We determine, through calculations with r2SCAN in VASP 6.6.1, the strain along [010] under uniaxial stress at which the density of YScN2 (C2/m) equals 5.13 g/cm³ within 0.01 g/cm³. Runs were possible at -4.5, -3, -1.5 and 0 % and at no other settings, which limits the question to these points.

At -1.5 %, the initial run gives 5.18 g/cm³. The value so far was too high. Because stretching a crystal usually lowers its density, the next run used 0 %, which gave 5.13 g/cm³. The value is therefore acceptable, and the search concludes after two runs in total.